**Searching crystals of space group R3m for a target elastic constant C33**

The aim is to find, among 9 crystals of space group R3m, a crystal whose elastic constant C33 is 147.74 GPa within 10.00 GPa. Each candidate is calculated in turn with PBEsol in the unnamed plane-wave code.

Earlier calculations give the volume per atom of each candidate, as listed below.

| candidate | volume per atom (Å³) |
|---|---|
| Zn5Te2Se2S | 23.9 |
| HfVWC2 | 11.8 |
| Nb3CN | 12.5 |
| NbVPC | 12.3 |
| Ga4SbAsP2 | 22.7 |
| Ga2CO | 12.3 |
| GaIn6Sb7 | 33.8 |
| NaMoSO | 13.4 |
| Zn3CdSe2S2 | 22.1 |

Earlier results for crystals of space group R3m show that those with a larger volume per atom mostly have a lower elastic constant C33, and this guides the choice. The first candidate is NbVPC, and its elastic constant C33 comes out as 342.27 GPa. Too high, so the search moves to a larger volume per atom. Ga4SbAsP2, at 22.7 Å³, gives 143.26 GPa. It is therefore the crystal that was sought, and no further candidates need checking.